**Matching a wanted volume per atom within a set of crystals that contain tantalum**

The task is to find a crystal with a volume per atom of 22.8 Å³, within 0.5 Å³. There are 12 crystals that contain tantalum to choose from. We calculate them one by one with LDA in SIESTA 5.4.2. Each candidate's mean atomic mass is known in advance. It is listed below.

| candidate | structure | mean atomic mass (u) |
|---|---|---|
| TaMo3N4 | R-3m | 65.60 |
| Ta2CN | C2/m | 96.98 |
| Ta2OsMo | Heusler | 162.02 |
| TaSbI | P3m1 | 143.20 |
| TaNb2V3C6 | P-6 | 49.30 |
| TaPt2Te2Se4 | C2/m | 126.91 |
| TaFe3 | Cu3Au type | 87.12 |
| TiTaAl5Co | P4/mmm | 52.83 |
| TaPtSeS3 | Pm | 91.86 |
| Ba2TaRuO6 | Fm-3m | 65.27 |
| TiTaW2 | P4/mmm | 149.12 |
| TaNb3As2P2 | Pmm2 | 83.93 |

We choose the next candidate with a rule from earlier results. For crystals that contain tantalum, the volume per atom is mostly larger when the mean atomic mass is higher. The first candidate is TaNb2V3C6. Its volume per atom comes out as 10.9 Å³. The result is too low. A crystal with a higher mean atomic mass should help. We choose TaSbI, at 143.20 u, and get 25.1 Å³. The straight line through the last two results reaches the target at a mean atomic mass of about 127.99 u, and TaPt2Te2Se4 (126.91 u) is closest among those left. It gives 22.8 Å³. This crystal meets the target of 22.8 Å³. The search ends after three runs.